The task: among 12 crystals that contain antimony, find one with a Young's modulus of 90 GPa, within 1 GPa. Each candidate is calculated in turn with PET-OMAD-S in UPET. We start from earlier calculations. They give the following volume per atom for the candidates.

| candidate | structure | volume per atom (Å³) |
|---|---|---|
| Ga7SbAs6 | R3m | 23.50 |
| GaSb | R-3m | 28.77 |
| AlIn5Sb4AsN | Pm | 28.66 |
| Ag6SiSb | Pmm2 | 17.38 |
| YAgSb2 | P4/nmm | 23.43 |
| AlGaSbAs | Pc | 25.65 |
| Al2SbAs | R3m | 25.93 |
| SrHfSb2Te2 | P4mm | 27.49 |
| Ga2In2Sb3As | R3m | 30.05 |
| Al2Ga4Sb3P3 | P3m1 | 24.29 |
| Al4SbAs3 | Cm | 24.35 |
| AlIn3Sb2As2 | C2 | 29.75 |

We can use a trend here. Earlier results for crystals that contain antimony show that the Young's modulus is mostly lower where the volume per atom is larger. This points to the next candidate.

We start with Al2SbAs. The result is 79 GPa. That is too low. So a crystal with a smaller volume per atom comes next: YAgSb2, whose volume per atom is 23.43 Å³. It gives 90 GPa. The result matches 90 GPa within the tolerance. The search among the crystals stops here.